Locating a crystal of required density of states near the Fermi level among crystals of space group Cmm2

A crystal is sought among 8 crystals of space group Cmm2 whose density of states near the Fermi level lies within 0.030 states/eV per atom of 0.196 states/eV per atom. The candidates are calculated in turn with LDA, run in GPAW. The crystal structures were relaxed beforehand with r2SCAN.

The mean atomic mass of each candidate is known beforehand. The values are:

| candidate | mean atomic mass (u) |
|---|---|
| Si3Ge2SnC2 | 47 |
| Cr5W3 | 101 |
| NbMo | 94 |
| Si3Ge2PbC2 | 58 |
| Si5Sn2Pb | 73 |
| Nb5W3 | 127 |
| W3Mo5 | 129 |
| Ta5W3 | 182 |

For crystals of space group Cmm2, earlier results indicate that a higher mean atomic mass mostly goes with a higher density of states near the Fermi level. The search uses this relation.

1. We start with W3Mo5, which gives 0.608 states/eV per atom.
2. The last value is too high. Choosing a lower mean atomic mass leads to Si3Ge2PbC2, with a mean atomic mass of 58 u, which gives 0.278 states/eV per atom.
3. The result is above the target. The next candidate should have a lower mean atomic mass, and Si3Ge2SnC2 (mean atomic mass 47 u) gives 0.211 states/eV per atom.

Since this value is within the tolerance of the target, the crystal is the one sought, found after three runs.